### Setting the band gap of ZrO2 (fluorite) through the choice of pressure

For ZrO2 (fluorite), which pressure brings the band gap to 5.192 eV, within 0.008 eV? Each trial is a G0W0@LDA calculation in ABINIT. The geometries come from an earlier relaxation with PBEsol, not from the method used for the values. The available settings are 0, 3, 6, 9 and 12 GPa. There are no runs at any other setting.

The first run is at 0 GPa and gives 5.037 eV. We started at one end of the settings and landed too low. So the search continues on the only side left, with 6 GPa, giving 5.120 eV. A straight line through the last two runs reaches the target at about 11.2 GPa. The nearest available setting is 12 GPa, which gives 5.192 eV. That is within the tolerance, so the search stops here.

Written out in one place, the runs above in the order they were made:

| pressure (GPa) | band gap (eV) |
|---|---|
| 0 | 5.037 |
| 6 | 5.120 |
| 12 | 5.192 |